The band gap of InBN2 (P-4m2) depends on the strain along [001] under uniaxial stress. We look for the strain along [001] under uniaxial stress at which it equals 0.681 eV, within 0.020 eV. All runs use PBEsol in PySCF. All crystal structures had been optimized with r2SCAN before the calculations. The allowed settings are -1.5, 0, +1.5 and +3 %, and no others.

The first run is at +3 %. It gives 0.549 eV.

A first result below the target at the outermost setting leaves only one direction open. The search therefore turns to +1.5 % and finds 0.671 eV.

This is within the tolerance. The search ends here.